The aim here is to find the strain along [100] under uniaxial stress for which ThGeSe (I4/mmm) has a transverse strain of -0.6 %, within 0.1 %, using PET-OMat-S calculations in UPET. Runs are limited to -2.4, -1.2, +1.2 and +2.4 %, and no intermediate settings are available.

Starting at -2.4 %, we obtain 0.6 %. So far the value is too high. It is known that a crystal that is stretched in one direction usually shrinks across it. The search therefore moves to +1.2 %, which gives -0.3 %. From the last two runs, a linear estimate puts the target at roughly +2.4 %. The run at +2.4 %, the nearest available setting, gives -0.6 %. The result is within the tolerance of the target value, so no further runs are needed.